# Ni3Sn4 (C2/m): biaxial strain in the (010) plane needed for a given volume per atom

Ni3Sn4 (C2/m), volume per atom. Want 17.543 Å³, within 0.020 Å³. Will scan biaxial strain in the (010) plane. PBEsol calculations in GPAW 26.7.0. We can compute at -0.8, 0, +0.8 and +1.6 % and at no other settings.

At 0 % the value is 17.412 Å³. Value too low at this point. Stretching a crystal usually gives it more volume, so we try +0.8 % next. The run gives 17.553 Å³. This is within the tolerance of the target. The search ends.